The search seeks, among 10 crystals of space group I-4 that contain selenium, one with a mean nearest-neighbour distance of 2.39 Å to within 0.01 Å, calculating each candidate in turn with PBEsol in VASP. The mean atomic mass of each candidate is already known:

| candidate | mean atomic mass (u) |
|---|---|
| ZnGaInSe4 | 80.8 |
| MgAg2GeSe4 | 78.6 |
| Al2CdSe4 | 68.9 |
| VGaCu2Se4 | 70.5 |
| MgCuAgSiSe4 | 67.5 |
| Li2GePbSe4 | 76.2 |
| CdAu2SiSe4 | 106.3 |
| GaInCdSe4 | 87.5 |
| CdCuAgSnSe4 | 89.8 |
| BPSe4 | 59.6 |

For crystals of space group I-4 that contain selenium, earlier results indicate that the mean nearest-neighbour distance mostly rises with the mean atomic mass: a higher mean atomic mass usually means a larger mean nearest-neighbour distance. This informs the selection. Starting with GaInCdSe4, the result is 2.48 Å. Too high, so the search turns to a lower mean atomic mass, choosing Li2GePbSe4 (76.2 u), which gives 2.50 Å. Li2GePbSe4 moves the result away from the target, so more than mean atomic mass matters. To lower the result, BPSe4, with a lower mean atomic mass of 59.6 u, is calculated next: 2.09 Å. The last two results, joined by a straight line, point to a mean atomic mass near 71.7 u. Among those left, VGaCu2Se4 at 70.5 u is closest, and it gives 2.39 Å. The target is reached with VGaCu2Se4, at 2.39 Å, after four runs.